### Lead vacancies: which one has the wanted defect formation energy

The target is a defect formation energy of 0.893 eV, with a tolerance of 0.100 eV. There are 9 lead vacancies to choose from. Each defect formation energy comes from a PBE calculation in CP2K.

The following values of the outward shift of the neighbours were calculated earlier. There is one per candidate.

```
candidate,crystal structure,defect,mean outward shift of neighbours (Å)
MgPb3Se4,R-3m,"Pb vacancy (site 2 of 2), cell of 31 atoms",0.05
ZrTi2Pb3O9,Pmm2,"Pb vacancy (site 1 of 2), cell of 29 atoms",0.12
Pb3TeSeS,P3m1,"Pb vacancy (next to 3 S and 3 Se), cell of 23 atoms",0.17
Li3Pb,Fm-3m,"Pb vacancy, cell of 31 atoms",0.03
Pd2PbAs2,P4/nmm,"Pb vacancy, cell of 29 atoms",-0.02
WMoPb2O8,I-4,"Pb vacancy (site 2 of 2), cell of 23 atoms",0.25
ZrTiPb2O6,Pmm2,"Pb vacancy, cell of 29 atoms",0.22
Ti2SnPb3O9,Pm,"Pb vacancy (site 3 of 3), cell of 29 atoms",0.22
CrPb2O5,C2/m,"Pb vacancy (3-fold site), cell of 31 atoms",0.45
```

For lead vacancies, earlier data link outward shift of the neighbours and defect formation energy. A larger outward shift of the neighbours mostly comes with a higher defect formation energy. The search follows this link.

1. The search starts with the Pb vacancy in CrPb2O5. The result is 3.965 eV.
2. The last result is too high. A smaller outward shift of the neighbours should help, so the Pb vacancy in Pb3TeSeS (0.17 Å) is calculated. It gives 2.190 eV.
3. The value is too high. The next crystal, the Pb vacancy in MgPb3Se4, has a smaller outward shift of the neighbours of 0.05 Å. The result is 2.141 eV.
4. The result is above the target. The next candidate should have a smaller outward shift of the neighbours. That is the Pb vacancy in Pd2PbAs2, at −0.02 Å, which gives 0.859 eV.

This crystal meets the target. No further candidates were checked.